Here we search 11 crystals that contain titanium for a Young's modulus of 282.6 GPa, allowing 9.0 GPa either way. Every calculation is a PET-MAD-S 1.6 run in UPET 0.3.1, made for one candidate before moving on. The table below gives the formation energy of each candidate, taken from earlier calculations.

\begin{tabular}{lrr}
\hline
candidate & structure & formation energy (eV/atom) \\
\hline
ZrTiSi2 & Pmn2\_1 & -0.88 \\
TiCu4W3 & I4mm & 0.22 \\
Ti6AlInC2 & Fm-3m & -0.70 \\
HfTiN2 & C2 & -1.94 \\
ZrTiNb4Si12 & P2 & -0.52 \\
ZrTi3Si4Ge4 & C2 & -0.45 \\
Zr2HfTi2N5 & Immm & -1.93 \\
Ti3Pd2 & I4/mmm & -0.44 \\
ZrTiCS & R3m & -1.46 \\
Ti2Ta & P3m1 & 0.07 \\
TiWN & P31m & -0.95 \\
\hline
\end{tabular}

We are guided by earlier results for crystals that contain titanium: within this group, a higher formation energy mostly goes with a lower Young's modulus.

1. The search opens with ZrTi3Si4Ge4, which gives 200.9 GPa.
2. The result is below the target. The next candidate should have a lower formation energy, and TiWN, at -0.95 eV/atom, gives 284.3 GPa.

With this result we have found the crystal sought, and the search ends.